A crystal with a formation energy of −2.58 eV/atom (tolerance 0.10 eV/atom) is sought among 14 crystals of space group Immm. Each candidate is calculated in turn, using PBE+U in VASP 6.6.1. Already available for all candidates is the mean atomic mass:

| candidate | mean atomic mass (u) |
|---|---|
| Sr3Mn2O5 | 45.3 |
| V4Cu3AgO12 | 34.7 |
| Ba3Gd2WO9 | 70.3 |
| LaCr4Cu3O12 | 36.5 |
| Ba3Co2O5 | 61.0 |
| BaSrV2O7 | 39.9 |
| SrCa2Co2O5 | 36.6 |
| Gd3Ga8Au2Hg | 116.0 |
| Gd2LuRu4Ge4 | 107.7 |
| Eu3Zn7Ir4 | 120.2 |
| NaFe3Ir4O12 | 57.6 |
| Gd6GaNi2 | 125.6 |
| K2CrAuF8 | 39.9 |
| Gd3In5Ir6 | 157.1 |

The selection was guided by earlier results for crystals of space group Immm, according to which those with a higher mean atomic mass mostly have a higher formation energy.

Starting with Ba3Co2O5, a formation energy of −2.24 eV/atom is obtained. To bring the value down, Sr3Mn2O5 is calculated (mean atomic mass 45.3 u, lower): −2.54 eV/atom. This result meets the target of −2.58 eV/atom, so the crystal sought has been found, after two runs.